# Picking a crystal with a given formation energy from crystals that contain sodium

We are looking for a crystal among 14 crystals that contain sodium with a formation energy of -2.2851 eV/atom, give or take 0.1000 eV/atom. Each candidate is calculated in turn with PBE in VASP. Here is the volume per atom of each candidate, taken from earlier calculations.

| candidate | volume per atom (Å³) |
|---|---|
| NaLuO2 (I4_1/amd) | 12.9 |
| Na2TaNbO6 (P4mm) | 12.7 |
| Na2GePbS4 (C2/m) | 22.4 |
| NaScBi2Sb2 (Pm) | 28.2 |
| Na2VF6 (P-31m) | 13.3 |
| RbNa3Mg4F12 (Im-3m) | 12.7 |
| NaCu4S2O2 (P3m1) | 14.5 |
| Na2LiSn (P6_3/mmc) | 27.5 |
| Na2ZrWS4 (P-6m2) | 19.0 |
| Na2Al3AgO6 (C2/m) | 10.2 |
| Na2Se (P6_3/mmc) | 23.3 |
| NaAlHg2As2 (Ibam) | 25.7 |
| NaSr2MnAs3 (Cm) | 26.0 |
| KNaCo4Se4 (C2/m) | 19.2 |

Earlier results for crystals that contain sodium show that those with a larger volume per atom mostly have a higher formation energy. We use that to pick the next candidate.

1. Starting with NaAlHg2As2, we get -0.1630 eV/atom.
2. To bring the value down, we choose a crystal with a smaller volume per atom, namely NaCu4S2O2 (14.5 Å³). The result is -0.3913 eV/atom.
3. That is too high, so we pick a crystal with a smaller volume per atom next: Na2Al3AgO6, whose volume per atom is 10.2 Å³. It gives -2.2768 eV/atom.

This one is close enough to -2.2851 eV/atom: Na2Al3AgO6 gives -2.2768 eV/atom. That makes three runs altogether.